For LuNiBi (half-Heusler), the biaxial strain in the (001) plane is changed until the density is 11.77 g/cm³, within 0.01 g/cm³. All runs are done with MACE-MPA-0+D3(BJ) in MACE. Only the values -1.5, -1, -0.5 and 0 % can be sampled in the calculations.

We start at −0.5 %. The result is 11.69 g/cm³.

The value so far is too low. We know that stretching a crystal usually lowers its density. The next run therefore used −1 %. It gave 11.77 g/cm³. This value is close enough to the target. The search is complete after two runs.